Among 9 crystals that contain nickel, which reaches a volume per atom of 10.5 Å³ to within 0.2 Å³? Calculations with SIESTA at the PBEsol level, one crystal at a time, decide it. The known mean atomic mass of each candidate:

| candidate | structure | mean atomic mass (u) |
|---|---|---|
| LiZn2Ni | Heusler | 49.10 |
| NiRuSiGe | P2_1/m | 65.12 |
| CoNi3Si2Ge2 | Pm | 54.56 |
| Zr4Ni4Si3Ge | Pm | 63.05 |
| Li2CoNiO4 | C2/m | 24.44 |
| Mg2Co3Ni3C2 | Pmmm | 42.55 |
| FeCoNi2B2 | Fmm2 | 42.30 |
| Al2InNi3 | P-3m1 | 57.48 |
| LiNiO2 | Fd-3m | 24.41 |

Following earlier results for crystals that contain nickel, in which a higher mean atomic mass mostly came with a larger volume per atom, the choice is made accordingly.

1. The search begins with FeCoNi2B2, at 8.6 Å³.
2. Since the value is too low, we pick Al2InNi3 with its higher mean atomic mass (57.48 u) and obtain 12.9 Å³.
3. A linear estimate from the last two results points to a mean atomic mass near 49.01 u, so we take LiZn2Ni (49.10 u), the nearest remaining, and get 11.8 Å³.
4. The last two results, joined by a straight line, suggest a mean atomic mass of roughly 39.20 u. The remaining candidate nearest to it, Mg2Co3Ni3C2 at 42.55 u, yields 10.6 Å³.

That matches 10.5 Å³ within tolerance, and this crystal is the one looked for, found after four runs.